Finding the thickness of a film with (110) faces that gives Mg3ZnO4 (P4/mmm) a chosen electron affinity

We want the electron affinity of Mg3ZnO4 (P4/mmm) to come to 2.408 eV, give or take 0.010 eV, by changing the thickness of a film with (110) faces. Each run is a calculation with PBEsol in GPAW 26.7.0. Only the following settings are available for runs: 4.2, 6.3, 8.5 and 10.6 Å.

We begin at 4.2 Å and obtain 2.569 eV.

The result at the extreme setting exceeds the target, which leaves settings on a single side. Of these, 6.3 Å is the next to run, and it returns 2.473 eV.

Not far enough yet. The next setting along the same direction is 8.5 Å, and it gives 2.415 eV.

That is within the tolerance, and the search is complete.

It helps to see all the runs together. The table gives them in the order in which they were done.

\begin{tabular}{lr}
\hline
thickness (Å) & electron affinity (eV) \\
\hline
4.2 & 2.569 \\
6.3 & 2.473 \\
8.5 & 2.415 \\
\hline
\end{tabular}